Question: which strain along [010] under uniaxial stress gives Si2CN4 (P2_1/m) a band gap of 3.82 eV, within 0.03 eV? It is answered by runs with HSE06@PBE in GPAW. The crystal structures were relaxed beforehand with another method, PBEsol. The setting must be one of -1, 0, +1 and +2 %, as no other runs are possible.

The first run, at 0 %, gives 3.62 eV. That is too low, and one run alone does not show which way to go, so a second run is made at +1 %. It gives 3.43 eV. Next comes −1 %, the available setting nearest to −1.1 %, where a straight line through the last two runs reaches the target. It gives 3.82 eV. That result is close enough to the target of 3.82 eV, and the search stops after three runs.